Crystals that contain carbon: screening by transverse speed of sound

Among 12 crystals that contain carbon, one is sought whose transverse speed of sound equals 4.049 km/s to within 0.070 km/s. Candidates are calculated in turn with SevenNet-l3i5, using SevenNet.

Each candidate is listed below with its mean atomic mass, a quantity already known:

```
candidate   structure  mean atomic mass (u)
Si4GeC5           R3m                  24.5
Si4Ge3SnC2         Cm                  47.3
TiWCN             R3m                  64.4
Si6SnC          P-42m                  37.4
HfNbAlC          P3m1                  77.6
Al2PbC2         P-3m1                  57.0
Nb2WCN2         P-6m2                  68.3
V2C         CdI2 type                  38.0
NbAlWC          P-6m2                  78.9
Zr3SiC4         P-43m                  43.7
Si16GeC3           P1                  27.9
Si4PbC5           R3m                  38.0
```

Earlier results for crystals that contain carbon show that those with a higher mean atomic mass mostly have a lower transverse speed of sound. This guides the choice of candidates.

The first candidate is Nb2WCN2, for which the transverse speed of sound comes out as 2.654 km/s. The value lies below the target. The search therefore turns to Zr3SiC4, whose mean atomic mass of 43.7 u is lower, and obtains 2.823 km/s. Since the value is too low, Si4GeC5 is calculated next, its mean atomic mass (24.5 u) being lower. The result is 5.742 km/s. On a linear estimate from the two most recent results, the target corresponds to a mean atomic mass near 35.6 u. The closest remaining candidate is Si6SnC, at 37.4 u. Its result is 3.326 km/s. As the result falls short of the target, the next candidate should have a lower mean atomic mass. Si16GeC3, with 27.9 u, gives 4.038 km/s. Since this result is within the tolerance, the crystal in question is the one looked for.